## Tuning the volume per atom of ScGa3O6 (Cm) by biaxial strain in the (001) plane

Target: a volume per atom of 10.65 Å³ (within 0.01 Å³) for ScGa3O6 (Cm). The biaxial strain in the (001) plane is varied and each setting is calculated with PBEsol in the unnamed plane-wave code. The answer is limited to the computed settings, which are 0, +0.8, +1.6 and +2.4 %.

The first run, at 0 %, gives 10.55 Å³.

The current result is too low, and stretching a crystal usually gives it more volume. The search therefore moves to +0.8 %. This gives 10.65 Å³. This value is close enough to 10.65 Å³, so no further runs are needed. Total: two runs.